Among 11 crystals of space group P4/mmm, one with a density of 8.2 g/cm³ (tolerance 0.3 g/cm³) is sought. The density is calculated candidate by candidate using PBE in VASP.

The mean atomic mass of each candidate is already known and is listed below.

```
candidate  mean atomic mass (u)
Co2AgIr                   104.5
SrFe2SnO6                  41.4
HfSnSe4                   102.2
Al3Ni2Rh                   50.2
Ba2ScNbO6                  50.9
GaCd2Ni3                   78.4
BaTi2PbO6                  53.6
Fe3Co2                     57.1
Ca6AsPCl6                  39.9
Ni2CuIr                    93.3
HfAlC2                     57.4
```

Candidates are picked using a trend seen in earlier results for crystals of space group P4/mmm, where a higher mean atomic mass mostly goes with a higher density.

First, Ca6AsPCl6 is calculated: 2.4 g/cm³. This is too low, so a crystal with a higher mean atomic mass is tried next: Ni2CuIr, whose mean atomic mass is 93.3 u. It gives 12.7 g/cm³. Too high, so HfAlC2 is chosen next for its lower mean atomic mass of 57.4 u. Its result is 8.3 g/cm³. With this result the crystal sought has been found, and the search ends.